## Locating the biaxial strain in the (0001) plane at which Zr (hcp) attains a target minimum optical phonon frequency

We determine the biaxial strain in the (0001) plane at which the minimum optical phonon frequency of Zr (hcp) reaches 88.7 cm⁻¹ to within 0.5 cm⁻¹, using PET-MAD-S 1.6 calculations in UPET. No settings other than -3.6, -2.4, -1.2 and 0 % were included in the calculations.

At −2.4 %, the first run returns 83.2 cm⁻¹. As the result lies below the target and the direction of change is not yet known, a second calculation is carried out at −3.6 %. It gives 78.0 cm⁻¹. A linear estimate based on the last two runs places the target near −1.1 %. The closest setting available is −1.2 %, which yields 86.4 cm⁻¹. A straight line through the last two runs reaches the target at approximately −0.5 %. The nearest available setting, 0 %, gives 88.4 cm⁻¹. This value meets the target within the tolerance, and no further calculations are required.

All calculations are summarised in the following table, in chronological order.

| strain (%) | min. optical phonon at Γ (cm⁻¹) |
|---|---|
| −2.4 | 83.2 |
| −3.6 | 78.0 |
| −1.2 | 86.4 |
| 0 | 88.4 |